At what share of N replaced by As does the lattice parameter a of GaN (zinc blende) come to 5.100 Å, within 0.060 Å? The runs below, done with r2SCAN in VASP, answer this. I should say that runs are possible at 0, 25, 50, 75 and 100 % and at nothing in between.

The first run was at 25 %, with a result of 4.808 Å. That is too low, and from one run alone it isn't clear which way to go, so the second run was at 50 %. It gave 5.091 Å. That meets the target within the tolerance, so there was no need to go further. In all, the search used two runs.